Using r2SCAN+rVV10 in the unnamed plane-wave code, we calculate the effective hole mass of 8 crystals of space group P4/mmm one by one until we find an effective hole mass of 1.591 mₑ within 0.040 mₑ.

From earlier calculations we have the following values of band gap for the candidates.

```
candidate  band gap (eV)
TaInSn2O6          1.915
CaHfAl2O6          2.638
MgHfAl2O6          2.880
Ca3HgO4            0.478
SrZrAl2O6          2.128
SrTiAl2O6          0.552
SrHfAl2O6          2.596
Ca3MnO4            1.480
```

Among crystals of space group P4/mmm, a larger band gap has so far mostly gone with a larger effective hole mass. This guides the choice of the next candidate.

Our first candidate, Ca3MnO4, gives 0.877 mₑ. As the value falls short of the target, the next candidate is chosen with a larger band gap. This is MgHfAl2O6 (2.880 eV), which yields 1.761 mₑ. The linear estimate through the last two points is a band gap of about 2.611 eV. We calculate SrHfAl2O6, whose band gap of 2.596 eV is closest, and get 1.736 mₑ. That is too high, so the next candidate has a smaller band gap: SrZrAl2O6, with 2.128 eV. It gives 1.612 mₑ. The search ends here, since this is the crystal we wanted.